A target maximum zone-centre phonon frequency without LO shift among crystals of space group I-4m2

Here there are 10 crystals of space group I-4m2, and the goal is the one whose maximum zone-centre phonon frequency without LO shift comes to 336.3 cm⁻¹, within 20.0 cm⁻¹. Each candidate is calculated separately with PBEsol, using VASP. Here is the bulk modulus for each candidate, taken from earlier calculations:

```
candidate   bulk modulus (GPa)
In2AgAsSe2               54.33
Al4GaAs3P2               77.29
ZrHfS4                   58.03
Al2GaP3                  86.17
LaNbSi2O8               185.65
Zn3SeS2                  73.93
Al2In3P5                 75.11
Al2InP2N                 97.77
Zn2HgTe3                 47.37
Sc2AlN3                 162.26
```

What guides the choice is a trend in earlier results for crystals of space group I-4m2: where the bulk modulus is higher, the maximum zone-centre phonon frequency without LO shift is mostly higher too.

The first candidate is Al2In3P5, with a maximum zone-centre phonon frequency without LO shift of 423.1 cm⁻¹. The result is too high, so a crystal with a lower bulk modulus comes next: ZrHfS4, with a bulk modulus of 58.03 GPa. It gives 329.3 cm⁻¹. With that result, close to 336.3 cm⁻¹, this crystal is the one the search was looking for.